I looked for a volume per atom of 15.097 Å³, within 0.500 Å³, among 14 crystals that contain lead. Each candidate was calculated in turn, using PBEsol in Quantum ESPRESSO.

The mean atomic mass is already known for every candidate. Here it is:

```
candidate	structure	mean atomic mass (u)
Cs2GePbO4	C2	76.21
Pb6SeS5	P-3m1	123.54
SiPbO4	Cmmm	49.88
SrPb3Te4	Pm-3m	152.45
CaHfSnPbO6	F-43m	64.05
BaRu2PbO6	I-42m	64.27
CaPbF4	R-3m	53.88
Na4Li8Hg3Pb	Pm-3m	59.78
CuWPb2S6	I4/m	85.41
MnPb	CsCl type	131.07
TiPbS3	P4mm	70.25
TaGaPb2N4	P4mm	90.14
BaZrNbPbO6	P4/nmm	62.47
Sr2GePbO6	Fm-3m	55.11
```

The choice follows a trend seen for crystals that contain lead: where the mean atomic mass is higher, the volume per atom is mostly larger too.

1. Cs2GePbO4 came first, with a result of 23.971 Å³.
2. The value was too high, so the next candidate needed a lower mean atomic mass. SiPbO4 has 49.88 u. Its result was 10.771 Å³.
3. A straight line through the last two results puts the target at a mean atomic mass of about 58.51 u. Of those left, Na4Li8Hg3Pb comes nearest, at 59.78 u. It gave 20.188 Å³.
4. From the last two results, a linear estimate suggests a mean atomic mass of about 54.43 u. So I ran CaPbF4, whose mean atomic mass of 53.88 u is closest. That gave 15.170 Å³.

This one fits, so I stopped here.